This entry seeks the pressure at which Si8SnC (R3m) has a density of 3.083 g/cm³. A deviation of 0.020 g/cm³ is accepted. The runs use MACE-MPA-0 in MACE. Only the settings 0, 3, 6 and 9 GPa are available for runs.

The search starts at 0 GPa. The value there is 2.982 g/cm³. It is known that pressure raises the density. The value reached so far is too low. The next run therefore uses 6 GPa. Its result is 3.192 g/cm³. A linear estimate from the last two runs puts the target near 2.9 GPa. The run is made at 3 GPa, the closest setting. The result is 3.089 g/cm³. This value counts as a match for the target of 3.083 g/cm³. The search ends here.